The task is to determine the biaxial strain in the (010) plane at which the density of states near the Fermi level of Ta2NbVO8 (Pm) reaches 0.41 states/eV per atom, within 0.01 states/eV per atom. This is addressed by calculations with LDA in VASP. The geometries were taken from an earlier relaxation with PBEsol. Only the following settings can be evaluated: 0, +1.5, +3 and +4.5 %.

The starting point is 0 %. The result there is 0.64 states/eV per atom.

The opening run was placed at the end of the range and returned a value above the target. This leaves candidate settings on one side only. The run at +3 % follows and yields 0.43 states/eV per atom.

As the last step was in the right direction but too small, the setting is advanced to +4.5 %. The result is 0.41 states/eV per atom.

This meets the tolerance, and the search is complete after three runs.